We search 12 crystals of space group I4/mmm for a maximum zone-centre phonon frequency without LO shift of 83.5 cm⁻¹, within 10.0 cm⁻¹. One candidate is calculated at a time, with PBE in CP2K.

For each candidate, the mean nearest-neighbour distance is known from earlier calculations. The table shows these values.

```
candidate  mean nearest-neighbour distance (Å)
Bi4As                                   3.2278
TaPd3                                   2.7793
LiCd2P2                                 2.7245
W2Mo                                    2.7475
Hf2Ag                                   3.0213
Nb2S5                                   2.3328
CeRu2Si2                                2.5602
NbW2                                    2.7676
Sc3In2N5                                2.2505
YNi2Ge2                                 2.5244
ZrSi2                                   2.6674
HfSi2                                   2.6759
```

Earlier results for crystals of space group I4/mmm show that those with a larger mean nearest-neighbour distance mostly have a lower maximum zone-centre phonon frequency without LO shift. This guides the choice.

The search begins with NbW2, which gives 245.0 cm⁻¹.

The result is above the target. Next is Hf2Ag, whose mean nearest-neighbour distance is larger, at 3.0213 Å. It gives 155.8 cm⁻¹.

A linear estimate from the last two results gives a mean nearest-neighbour distance of about 3.2269 Å. The closest remaining candidate is Bi4As, at 3.2278 Å. The result is 84.1 cm⁻¹.

This crystal is the match. The search took three runs.